Finding a match for a given isotopically pure lattice thermal conductivity at 300 K in crystals that contain arsenic

Which of these 11 crystals that contain arsenic has an isotopically pure lattice thermal conductivity at 300 K of 17 W/(m K), within 1 W/(m K)? We calculate the isotopically pure lattice thermal conductivity at 300 K one candidate at a time, using PET-OMAD-S in UPET.

From earlier calculations, the transverse speed of sound of every candidate is known. It is listed below.

| candidate | transverse speed of sound (km/s) |
|---|---|
| Ca2AsBr (R-3m) | 2.4 |
| B3AsN2 (I-4m2) | 6.7 |
| Al2GaAs3 (I-4m2) | 2.9 |
| AlGaSbAs (R3m) | 2.5 |
| GaAlAs2 (P3m1) | 2.8 |
| Al2Ga4As3P3 (P3m1) | 3.1 |
| AlGaBiAs (P3m1) | 2.0 |
| AlGa3Sb2As2 (Cmm2) | 2.5 |
| Al2InAs3 (I-4m2) | 2.6 |
| In2AsP (P-4m2) | 2.3 |
| AlGa3InAs5 (R3m) | 2.5 |

For crystals that contain arsenic, earlier results show a trend: those with a higher transverse speed of sound mostly have a higher isotopically pure lattice thermal conductivity at 300 K. The search uses this. B3AsN2 is calculated first and gives 115 W/(m K). Too high, so we look for a lower transverse speed of sound. Al2InAs3 has 2.6 km/s. It gives 17 W/(m K). That matches the target of 17 W/(m K). This is the crystal sought.